We ask at which biaxial strain in the (001) plane the in-plane stress of WO3 (ReO3 type) reaches -8.0 GPa, within 1.0 GPa. AM05 calculations in VASP 6.6.1 answer this. Calculations are available only at -2, -1, +1 and +2 %.

Run one uses -2 % and gives -15.6 GPa.

The value so far is too low. Since more stretching needs more tensile stress, the next run uses -1 %. It gives -7.4 GPa.

It matches the target of -8.0 GPa within the tolerance. No further runs are needed.

Interpolated, the setting for exactly -8.0 GPa is about -1.07 %.